**Finding the pressure at which Al3Ga2P5 (I-4m2) reaches a target change in volume per atom**

The aim is the pressure that brings the change in volume per atom of Al3Ga2P5 (I-4m2) to -3.481 %, within 0.200 %. Calculations with PBE in Quantum ESPRESSO 7.5 answer this. The accessible settings are limited to 1.5, 3, 4.5 and 6 GPa.

At 1.5 GPa, the first run yields -1.783 %.

The first run used an extreme setting and gave a value above the target, so only settings on one side remain. The next is 3 GPa, which gives -3.414 %. This meets the target within tolerance, which ends the search.